Debye temperature among crystals that contain hafnium

In this part we want to find which of 14 crystals that contain hafnium has a Debye temperature of 544 K, within 6 K. The Debye temperature is calculated for one candidate at a time with MACE-MPA-0 in MACE. Earlier calculations give us the volume per atom of each candidate, listed in the following table.

| candidate | structure | volume per atom (Å³) |
|---|---|---|
| Hf4Cu3SnO12 | Im-3 | 11.90 |
| HfWN2 | P-3m1 | 11.05 |
| HfNb2MnP2 | Pmn2_1 | 15.12 |
| BaSrHfSnO6 | P4mm | 14.37 |
| Hf5WN6 | P4/mmm | 11.44 |
| ZrHf2WN4 | P3m1 | 11.41 |
| HfSi2SnO8 | I-4 | 10.00 |
| ZrHfGe2O8 | P422 | 10.57 |
| HfTiNb2N4 | P2/m | 10.82 |
| Hf4CrN5 | I4/m | 11.19 |
| HfSiGeSnO8 | Cmmm | 10.65 |
| Zr4HfO10 | R-3m | 11.33 |
| ZrHf3Nb2N6 | P-3m1 | 11.56 |
| MgHf2ZnO6 | R3 | 11.85 |

For crystals that contain hafnium, a larger volume per atom usually goes along with a lower Debye temperature, based on earlier results. This helped us choose the next candidate.

For ZrHf3Nb2N6, our first candidate, we get a Debye temperature of 486 K. The value is below the target, so we picked ZrHfGe2O8, which has a smaller volume per atom (10.57 Å³). Its result is 495 K. Since this is too low, the next candidate should have a smaller volume per atom. We chose HfSi2SnO8 (10.00 Å³) and got 547 K. This matches 544 K within the tolerance, so the search is over.